For WAs2 (C2/m), we look for the biaxial strain in the (010) plane that brings the mean nearest-neighbour distance to 2.5570 Å, within 0.0020 Å. Each setting is calculated with r2SCAN, using the unnamed plane-wave code. The available settings are -1.2, 0, +1.2 and +2.4 %. Runs at other values are not possible.

We start at 0 % and obtain 2.5427 Å. So far the result is too low. From physics we know that stretching a crystal usually moves its atoms apart. Following that, the next run is at +2.4 %, which gives 2.5736 Å.

Drawing a straight line through the last two points puts the target near +1.1 %. We run at +1.2 %, the closest setting, and get 2.5583 Å. With this, the target 2.5570 Å is met within the tolerance. The search is complete.